# Searching crystals that contain niobium for a target elastic constant C44

Goal: find, among 13 crystals that contain niobium, a crystal whose elastic constant C44 is 39 GPa within 6 GPa. Calculations use PET-MAD-S 1.6 in UPET 0.3.1, one candidate at a time.

The table below collects the formation energy of each candidate, known from previous calculations.

| candidate | structure | formation energy (eV/atom) |
|---|---|---|
| Ta3Nb2 | I4/mmm | −0.001 |
| TaNbB2 | P4/mmm | −0.695 |
| NbCu5 | P6_322 | 0.148 |
| NbMoSiC | R3m | −0.305 |
| Nb4CS3 | P3m1 | −0.874 |
| TiNbB | P3m1 | −0.320 |
| HfTa2NbC4 | R3m | −0.840 |
| HfNbN2 | P6_3/mmc | −1.630 |
| Ta3NbC4 | P4/mmm | −0.724 |
| TiNbAl5W | P4/mmm | −0.250 |
| TiNbN2 | P-3m1 | −1.644 |
| Ta2Nb2CN3 | P3m1 | −1.027 |
| NbAl5 | P6_322 | −0.242 |

Within crystals that contain niobium, earlier results mostly pair a higher formation energy with a lower elastic constant C44. The selection follows this.

Ta2Nb2CN3 is calculated first and gives 197 GPa. Above target, so the next pick is NbCu5, whose formation energy, 0.148 eV/atom, is higher. Result: 35 GPa. This is the crystal we were looking for, so the search stops here.